The formation energy of Nb3S2O2 (Pm) is to be brought to -1.409 eV/atom, within 0.009 eV/atom, by choosing the share of Nb replaced by Ta. The calculations use VASP with PBE. Calculations can be done at 0, 16.7, 50, 83.3 and 100 % and at no other setting.

Starting at 16.7 %, the result is -1.479 eV/atom. This is too low, and one run does not show which way to go, so a second run is made at 83.3 %. It gives -1.358 eV/atom.

A straight line through the two latest results crosses the target near 55 %. The closest available setting is 50 %, and it yields -1.413 eV/atom. With this value the target of -1.409 eV/atom is met, and no further run is needed.